The target is a lattice parameter a of 3.73 Å for NbGa3 (I4/mmm), with a tolerance of 0.01 Å. The pressure is varied between runs, each calculated with PBEsol in the unnamed code. At settings other than 0, 5, 10 and 15 GPa, no runs could be done.

At 0 GPa, the first calculation yields 3.77 Å. It is known that pressure usually shortens the lattice parameters. With the current value too high, the search therefore moves to 5 GPa, where the result is 3.73 Å. This lies within the tolerance, and the search ends after two runs.